## Searching crystals that contain gallium for a wanted minimum direct gap

Let's search 11 crystals that contain gallium for one whose minimum direct gap comes to 0.513 eV, within 0.050 eV, calculating one candidate at a time with LDA in SIESTA 5.4.2. Just so it's clear where the structures come from, they had been relaxed with PBE+D3(BJ) beforehand, not with the method used for these values. What we have to start with is the mean atomic mass of each one:

| candidate | mean atomic mass (u) |
|---|---|
| GaInSeS (P3m1) | 73.9 |
| Ga8Se5S3 (Pm) | 65.6 |
| Ga3In3Te2Se4 (Cm) | 93.7 |
| Ga7InS8 (P3m1) | 53.7 |
| GaInSe2 (Pm) | 85.6 |
| Al2GaB3N6 (Amm2) | 20.0 |
| GaS (R3m) | 50.9 |
| GaS (P6_3/mmc) | 50.9 |
| Ga7InSe8 (P3m1) | 77.2 |
| Ga2SeS (R3m) | 62.6 |
| Ga7InTe8 (P3m1) | 101.5 |

Because earlier results for crystals that contain gallium show a higher mean atomic mass mostly paired with a smaller minimum direct gap, the mean atomic mass guides which candidate to try.

The search opens with GaS (R3m), with a minimum direct gap of 1.489 eV.

The result exceeds the target, and the search turns to a higher mean atomic mass. The choice is GaInSeS, at 73.9 u, which yields 0.523 eV.

So the search is over, since this crystal is the one being looked for.